## Searching crystals that contain tin for a chosen formation energy

We ask which of 11 crystals that contain tin has a formation energy of -1.7687 eV/atom, within 0.0800 eV/atom. The formation energy is calculated with PBEsol in the unnamed plane-wave code, one candidate at a time. Earlier calculations provide the volume per atom for all of the candidates, summarised in the table that follows.

```json
[
  {"candidate": "WSnO5", "structure": "Pm", "volume per atom (Å³)": 13.6},
  {"candidate": "MgCd3SiSnO8", "structure": "R3m", "volume per atom (Å³)": 12.2},
  {"candidate": "Cd2Cu4Sn2Te7S", "structure": "Cm", "volume per atom (Å³)": 28.2},
  {"candidate": "AlCu2Sn3", "structure": "Fmm2", "volume per atom (Å³)": 18.8},
  {"candidate": "InAu2SnSb", "structure": "P3m1", "volume per atom (Å³)": 23.9},
  {"candidate": "Ag2SnSeS2", "structure": "Cmc2_1", "volume per atom (Å³)": 24.7},
  {"candidate": "ZrTiSn2O6", "structure": "P4mm", "volume per atom (Å³)": 13.5},
  {"candidate": "Zn2Sn5O7", "structure": "C2/m", "volume per atom (Å³)": 16.1},
  {"candidate": "V3Fe3Sn2", "structure": "P-6m2", "volume per atom (Å³)": 14.0},
  {"candidate": "SiGe2SnO8", "structure": "Imm2", "volume per atom (Å³)": 9.7},
  {"candidate": "VGe2Sn", "structure": "Pmm2", "volume per atom (Å³)": 22.4}
]
```

Within crystals that contain tin, earlier results link a larger volume per atom to a higher formation energy in most cases, which offers a guide for the search.

The search starts with AlCu2Sn3, whose formation energy is found to be 0.0071 eV/atom.

Being above the target, this result leads us to SiGe2SnO8, which has a smaller volume per atom of 9.7 Å³. The calculation returns -1.9396 eV/atom.

A linear estimate from the last two results suggests a volume per atom near 10.5 Å³. The closest remaining candidate is MgCd3SiSnO8, with 12.2 Å³, which yields -1.7421 eV/atom.

That crystal meets the target within the tolerance, so the search concludes here, having taken three runs.